Tuning the mean nearest-neighbour distance of InP (zinc blende) by thickness of a film with (110) faces

Goal: a mean nearest-neighbour distance of 2.5644 Å for InP (zinc blende), within 0.0020 Å, set by thickness of a film with (110) faces. All runs are PBE calculations in the unnamed code. The available settings are limited to 4.2, 8.4, 12.6 and 16.9 Å. No other values can be run.

Starting at 4.2 Å gives 2.5105 Å.

The opening run at the end of the available range fell short of the target. With one side excluded, 8.4 Å is tried next. It gives 2.5542 Å.

The step moved toward the target but fell short, so 12.6 Å is next: 2.5585 Å.

Right direction, too short a step. At 16.9 Å the result is 2.5634 Å.

The result lies within the tolerance, and no further runs are needed.